At which biaxial strain in the (0001) plane does the elastic constant C11 of MgGeN2 (R-3m) reach 397.2 GPa, within 8.0 GPa? Calculations with PBEsol in Quantum ESPRESSO are used to answer this question. Within this study, a crystal can be computed at -1.5, 0, +1.5 and +3 % only.

Starting at 0 % gives a value of 454.0 GPa. This is too high, and a single run does not show which way to go, so a second run is made at +3 %. It gives 347.1 GPa.

A straight line through the previous two results meets the target at approximately +1.6 %. Running at the nearest available setting, +1.5 %, gives 399.2 GPa. The value is acceptably close to 397.2 GPa, and no further runs are required.